# A crystal with a chosen minimum direct gap among crystals that contain tin

The goal here is to find, among 12 crystals that contain tin, one with a minimum direct gap of 2.825 eV, within 0.200 eV. Candidates were calculated one after another with evGW0@r2SCAN in VASP 6.6.1. Structures were relaxed with r2SCAN first, and the properties were then calculated on those fixed structures with a different method. The mean atomic mass of every candidate is already known and is listed below.

```
candidate    structure  mean atomic mass (u)
PtSnS4            Imma                  73.7
MgSnPbTe3         P3m1                 122.2
Ca3HfSnO7         I4mm                  44.1
Sr3HfSnO7         I4mm                  56.0
HfSnPb2O6       P4/mmm                  80.8
MgAg2SnS4         Ama2                  60.9
Ba2ZrSnO6        Fm-3m                  58.1
MgSnPbS3          P3m1                  74.4
ZnAu2SnSe3S         Cm                 105.9
Ba2TiSnO6        Fm-3m                  53.7
PtSnSe4           Imma                 104.9
BaCaSn2O6       P4/mmm                  51.1
```

Earlier data on crystals that contain tin point the way here. Those with a higher mean atomic mass mostly show a smaller minimum direct gap. A first calculation for MgSnPbTe3 yields a minimum direct gap of 1.007 eV. That is too low, so a crystal with a lower mean atomic mass comes next: PtSnSe4, with a mean atomic mass of 104.9 u. It gives 1.095 eV. Too low, so we looked for a lower mean atomic mass. The choice is HfSnPb2O6, whose mean atomic mass is 80.8 u, and the result is 2.889 eV. This crystal meets the target of 2.825 eV and is the one we wanted. The search took three runs.